# On the biaxial strain in the (110) plane at which Li2FeNiO4 (I-4m2) attains a prescribed mean nearest-neighbour distance

For Li2FeNiO4 (I-4m2), the aim is a mean nearest-neighbour distance of 1.9104 Å, within 0.0009 Å, and the quantity to be varied is the biaxial strain in the (110) plane. The calculations were carried out at the PBEsol level in VASP 6.6.1. Calculations are, however, available only at -1.6, -0.8, 0, +0.8 and +1.6 %, so the answer must be drawn from these settings alone.

The first run, at 0 %, gives 1.9148 Å. It is known that stretching a crystal usually moves its atoms apart. As the result obtained so far is too high, the search moves accordingly to -1.6 %, where the value is 1.9058 Å. A straight line through the last two runs reaches the target at about -0.78 %. The nearest available setting is -0.8 %, which gives 1.9103 Å. The result lies within the tolerance, so no further runs are needed.